**A crystal with a set effective hole mass, sought among crystals that contain yttrium**

Among 10 crystals that contain yttrium, one with an effective hole mass of 0.976 mₑ, within 0.020 mₑ, is to be found. Candidates are calculated one at a time with PBEsol in VASP.

Earlier calculations give the following values of band gap for the candidates.

| candidate | band gap (eV) |
|---|---|
| YSc4AlGaN7 (Cm) | 0.3 |
| Y2Bi3SbBr2O8 (I4mm) | 0.9 |
| Y2Tl2S3O (Pm) | 1.2 |
| YTaO4 (I4_1/amd) | 4.4 |
| YAl7N8 (Cmmm) | 3.1 |
| Y2Sc2GaN5 (Cm) | 0.6 |
| YGaN2 (C2/m) | 1.5 |
| GdY3Sc4O12 (Pm) | 3.5 |
| Y5GaN6 (Amm2) | 0.8 |
| CsYS2 (R-3m) | 2.0 |

Previous results for crystals that contain yttrium indicate that a larger band gap mostly comes with a larger effective hole mass. Candidates were chosen with this in mind. For Y5GaN6, taken first, the effective hole mass is 0.347 mₑ. To bring the result up, YGaN2 is calculated next, with a larger band gap of 1.5 eV. It gives 0.549 mₑ. Linear estimate: a band gap of about 3.0 eV. Nearest remaining candidate: YAl7N8, at 3.1 eV. Result: 0.557 mₑ. Below target, so the next candidate has a larger band gap: GdY3Sc4O12 at 3.5 eV, giving 0.963 mₑ. The target of 0.976 mₑ is met by this crystal. The search is complete after four runs.